## Solving for biaxial strain in its plane at a prescribed minimum direct gap of Al2SeS (single layer)

Question: at which biaxial strain in its plane does the minimum direct gap of Al2SeS (single layer) reach 2.96 eV, within 0.01 eV? Answered by calculations with r2SCAN in GPAW. Given: calculations can be carried out at 0, +1, +2 and +3 % and at no intermediate or further setting.

First result, at 0 %, is 3.03 eV. Since the first run already sat at an end of the range and came out too high, every remaining candidate lies on one side of it. Next: +2 %. Result: 2.96 eV. The result lies within the tolerance around the target 2.96 eV. The search stops after two runs.